**Locating the pressure at which OsAsP (Pmn2_1) attains a given change in volume per atom**

The aim here is to find the pressure for which OsAsP (Pmn2_1) has a change in volume per atom of −0.93 %, within 0.10 %, using PBEsol calculations in GPAW. Runs are limited to 2, 4, 6 and 8 GPa, and no intermediate settings are available.

We begin at 8 GPa, which gives −3.58 %. A value that is too low at the outermost setting leaves only one direction for the search. The next run therefore used 4 GPa, and the value obtained was −1.88 %. From the last two runs, a linear estimate puts the target at roughly 1.8 GPa. The run at 2 GPa, the nearest available setting, gives −0.96 %. The result is within the tolerance of the target value, so no further runs are needed.